**A target band gap among crystals that contain tellurium**

Our search covers 10 crystals that contain tellurium. The target is a band gap of 0.55 eV with a tolerance of 0.02 eV. Each step is one calculation with vdW-DF-cx in Quantum ESPRESSO 7.5. These results rest on structures relaxed with PBE+D3(BJ), which is another method than the one used here.

We start from what is known. The following table lists the mean atomic mass of each candidate.

| candidate | mean atomic mass (u) |
|---|---|
| Pt4Te2Se3S3 (Pm) | 114.1 |
| AlGa3Te2SeS (P3m1) | 75.3 |
| Al3GaTe2SeS (P3m1) | 64.6 |
| InTe (R3m) | 121.2 |
| Ga4Te2SeS (P3m1) | 80.6 |
| PtTeSe (P3m1) | 133.9 |
| ScAsTeSe2 (R3m) | 81.1 |
| ScSbTe2Se (R3m) | 100.2 |
| GaSbTeSe2 (R3m) | 95.4 |
| BiSbTeSe2 (R3m) | 123.3 |

We can make use of earlier results for crystals that contain tellurium. In those, the mean atomic mass and the band gap mostly move in opposite directions, so a higher mean atomic mass points to a smaller band gap.

Our first calculation is for Ga4Te2SeS. The band gap is 0.43 eV.

The result falls short of the target. So we look for a lower mean atomic mass and take AlGa3Te2SeS, with 75.3 u. Its result is 0.55 eV.

The result lies within the tolerance, so we have found the crystal we wanted after two runs.